KMg4As2P (P4/mmm): setting the minimum direct gap with the pressure

Using LDA in SIESTA 5.4.2, we look for the pressure that brings the minimum direct gap of KMg4As2P (P4/mmm) to 1.406 eV, with a tolerance of 0.020 eV. For the geometry, we relied on structures that had already been relaxed with HSE06. The available settings are limited to 0, 1, 2, 3 and 4 GPa.

Starting at 0 GPa, the result is 1.473 eV. The first run already used a setting at one end of the range, and its result came out too high. That leaves only the settings on one side, so the next run uses 2 GPa, which gives 1.286 eV. The last two runs, joined by a straight line, put the target at roughly 0.7 GPa. At 1 GPa, the closest setting to that, the result is 1.399 eV. The result is close enough to the target, so we are done after three runs.